At what pressure does the density of ZrHfPb2O6 (P4/mmm) come to 9.3 g/cm³, within 0.1 g/cm³? This is settled by calculations with PET-OMat-S in UPET. Calculations are available only at 0, 4, 8 and 16 GPa.

The search starts at 0 GPa, which gives 8.9 g/cm³. It is known that pressure raises the density. As the current value is too low, the next run uses 4 GPa and gives 9.1 g/cm³. A straight line through the last two runs reaches the target at about 8.0 GPa. The nearest available setting, 8 GPa, gives 9.3 g/cm³. With this value inside the tolerance, no further runs are needed.